**Finding the biaxial strain in the (001) plane that gives BaTiO3 (P4mm) the wanted band gap**

This entry searches for the biaxial strain in the (001) plane at which the band gap of BaTiO3 (P4mm) is 1.83 eV, allowing 0.01 eV. PBEsol calculations in FLEUR supply the values. The setup allows runs at -2, -1, 0, +1 and +2 %, with no settings in between or beyond these.

The first run, at +1 %, gives 1.81 eV. This is below the target. To see how the value responds, I run at +2 % as well and get 1.79 eV. A straight line through the last two runs reaches the target at about 0.0 %. The nearest available setting is 0 %, which gives 1.83 eV. This lies within the tolerance of the target, so the search ends here.